### Finding the pressure that gives MgZn2Cd2S5 (R3m) the wanted band gap

We're searching for the pressure that gives MgZn2Cd2S5 (R3m) a band gap of 1.79 eV, plus or minus 0.01 eV, by running WC in SIESTA 5.4.2 at several settings. We can only run the calculation at a fixed set of settings, namely 0, 2, 4 and 6 GPa.

The first run, at 6 GPa, gives 1.85 eV.

So the opening run was at the edge of the range, and it gave too high a value. There is no room to go further out, which means every remaining candidate is on one side. We take 2 GPa next and get 1.72 eV.

If we draw a straight line through the last two runs, it reaches the target at about 4.2 GPa. The nearest setting we can use is 4 GPa, and that gives 1.79 eV.

So the result falls within the tolerance, and the search is finished after three runs.